The question addressed by these PBEsol calculations in Quantum ESPRESSO is at which pressure the elastic constant C11 of BeS (zinc blende) equals 174 GPa, within a tolerance of 2 GPa. Runs can be performed at 0, 3, 6 and 9 GPa, and at no settings in between.

We start at 6 GPa, where the calculation yields 185 GPa. To learn which way the value moves, a second run is made at 0 GPa, since the result so far is too high. This run gives 161 GPa.

A straight line through the last two runs reaches the target at about 3.2 GPa. The nearest available setting is 3 GPa, which gives 173 GPa. The value is close enough to the target, and the search ends after three runs.